Which of 11 films that contain gallium reaches a minimum direct gap of 0.74 eV? A deviation of up to 0.06 eV is accepted. The candidates are calculated one after the other, using PBE in CP2K.

Earlier calculations give the mean nearest-neighbour distance for every candidate. The table lists them.

| candidate | crystal structure | film | mean nearest-neighbour distance (Å) |
|---|---|---|---|
| GaInAs2(11-20) | R3m | 6.2 Å | 2.54 |
| GaInSbP(11-20) | R3m | 6.4 Å | 2.55 |
| Ga2SbAs(11-20) | R3m | 8.3 Å | 2.54 |
| Al2GaP2N(100) | I-4m2 | 5.5 Å | 2.12 |
| ScAlGaN3(010) | Imm2 | 6.6 Å | 2.09 |
| AlGa2InO6(100) | – | 12 Å, In at the surface | 1.88 |
| AlGa2AsPN(010) | – | 7 Å, As at the surface | 2.06 |
| Ga5In3As2N10(11-20) | – | 8 Å, As at the surface | 1.97 |
| NbGaO4(100) | Cmmm | 13.1 Å | 1.89 |
| ScGaIn2N4(010) | – | 9 Å, Ga at the surface | 2.23 |
| GaCuSe2(110) | I-42d | 3.9 Å | 2.38 |

Guide for the search: earlier results for films that contain gallium. In these, the minimum direct gap is mostly smaller where the mean nearest-neighbour distance is larger. The search starts with GaInSbP(11-20). The calculated minimum direct gap is 0.34 eV. The last result is too low. A crystal with a smaller mean nearest-neighbour distance is next. This is GaCuSe2(110), with a mean nearest-neighbour distance of 2.38 Å. It gives 1.87 eV. The last result is too high. A crystal with a larger mean nearest-neighbour distance is next. This is GaInAs2(11-20), with a mean nearest-neighbour distance of 2.54 Å. It gives 0.73 eV. This crystal matches the target of 0.74 eV. The search is complete after three runs.